16 crystals of space group C2 are candidates. Target bulk modulus: 137.9 GPa, within 5.0 GPa. Each is calculated in turn with PET-OMAD-S+D3(BJ) in UPET 0.3.1.

From earlier calculations, the candidates have the following formation energies.

```
candidate       formation energy (eV/atom)
Zr3Si3N8                            -1.347
Al3InAs2N2                          -0.587
Zn6Te2Se3S                          -0.530
Si2GeS6                             -0.584
Mg3Zn3Al4N8                         -0.846
Hf3Si3N8                            -1.404
Al3InSb2As2                         -0.149
Al2Cu2SeS3                          -0.789
Al3GaIn2Sb2As4                      -0.154
MgZn5Al4N8                          -0.646
AlGaInSbAs2                         -0.148
Zn2Cd2Te3Se                         -0.346
Zn6TeSe3S2                          -0.629
Ga2Cu2SeS3                          -0.599
AlGa3In2Sb2As4                      -0.132
In2Cu2SeS3                          -0.495
```

In earlier results for crystals of space group C2, the bulk modulus is mostly lower when the formation energy is higher. This is used to pick candidates. Run 1 is Al3InAs2N2, with bulk modulus at 115.0 GPa. That is too low, so the next candidate has a lower formation energy: Al2Cu2SeS3, with -0.789 eV/atom. It gives 89.8 GPa. The result for Al2Cu2SeS3 goes the wrong way. Formation energy does not decide everything. Search goes on. To raise the result, the next crystal has a lower formation energy: Zr3Si3N8, -1.347 eV/atom, giving 172.7 GPa. The result is too high, so Mg3Zn3Al4N8 follows, its formation energy higher at -0.846 eV/atom. Result 140.2 GPa. That meets the target. The search ends with this crystal after four runs.